Which of the point defects in crystals that contain iodine has the required change in volume per atom?

The task is to find, among 11 point defects in crystals that contain iodine, a crystal whose change in volume per atom is -1.1 % within 0.1 %. Each candidate is calculated in turn with PET-MAD-S 1.6, using UPET. The following table lists the distance to the site's neighbours of the candidates, as found in earlier calculations.

```
candidate  crystal structure                                                                 defect  mean distance to neighbours (Å)
InI                     Cmcm                                             Zn-doped, cell of 28 atoms                            3.245
MgCuPI                  Pmm2                                                               12.5% Te                            2.686
InCuPI            I2_12_12_1                                                               12.5% Pd                            2.308
Cs2SnI6                Fm-3m                                             In-doped, cell of 36 atoms                            2.937
Au2PTe3I2                 Pm                        8.33% Se, −1% biaxial strain in the (001) plane                            2.566
Cu4ICl3                  R3m      Te-doped, −1% biaxial strain in the (111) plane, cell of 32 atoms                            2.498
Mg2AsI                  P3m1  Li-doped, −0.75% biaxial strain in the (0001) plane, cell of 36 atoms                            2.471
CsRbPtI6               F-43m                                             Ba-doped, cell of 36 atoms                            3.895
Cs2TeI6                Fm-3m                                             Se-doped, cell of 36 atoms                            2.842
In2IBr                  Amm2                                             Cl-doped, cell of 24 atoms                            2.770
Ag2IBrO8                 I-4                                                               12.5% Cd                            2.486
```

Previous results for point defects in crystals that contain iodine suggest that a larger distance to the site's neighbours generally accompanies a smaller change in volume per atom. The choice of candidate is guided by this.

For the first candidate, MgCuPI with 12.5% Te, we obtain a change in volume per atom of 2.1 %.

Since the value is too high, we choose Ba-doped CsRbPtI6, with a larger distance to the site's neighbours of 3.895 Å, and obtain -1.1 %.

So this is the crystal we were seeking, and no further candidates need be examined.